### Which pressure gives MgSnO2 (P4mm) the lattice parameter a we want

For MgSnO2 (P4mm), I searched for the pressure that gives a lattice parameter a of 3.8462 Å, within 0.0020 Å. The runs used r2SCAN+D3(BJ) in VASP 6.6.1. Any run would have to use one of 0, 2, 4 and 6 GPa.

I started at 0 GPa. That gives 3.8815 Å. Right now the value is too high. Since pressure usually shortens the lattice parameters, I moved to 2 GPa. The value there is 3.8676 Å. From the last two runs, a linear estimate gives about 5.1 GPa. The closest available choice is 6 GPa. The result there is 3.8460 Å. That is within the tolerance, so the search stops here.

Here are all the runs, in the order I made them.

```
pressure (GPa)   a (Å)
0               3.8815
2               3.8676
6               3.8460
```